For CrRe2 (P-3m1), we search for the biaxial strain in the (10-10) plane that yields a mean nearest-neighbour distance of 2.545 Å within 0.003 Å, running PET-MAD-S 1.6 calculations in UPET. Only the settings -2.4, -1.2, 0 and +1.2 % enter the calculations, so the answer must come from among them.

We begin at 0 % and obtain 2.601 Å.
The current result is too high, and stretching a crystal usually moves its atoms apart. The next run therefore uses −2.4 % and yields 2.544 Å.
With this result inside the tolerance, the search concludes.
Between the runs, an interpolation places the exact value of 2.545 Å at about −2.36 %.